Using r2SCAN in the unnamed plane-wave code, we looked for the biaxial strain in the (0001) plane at which the density of Si3SnC2 (P3m1) comes to 4.06 g/cm³, allowing a deviation of 0.02 g/cm³. Calculations are available only at -2.4, -1.2, 0, +1.2 and +2.4 %, so the answer is limited to these settings.

The first run, at 0 %, gives 3.98 g/cm³.

Given that stretching a crystal usually lowers its density, a value that is too low points toward -1.2 %, and the run there gave 4.06 g/cm³. This lies within the tolerance around the target of 4.06 g/cm³, so the search ends after two runs.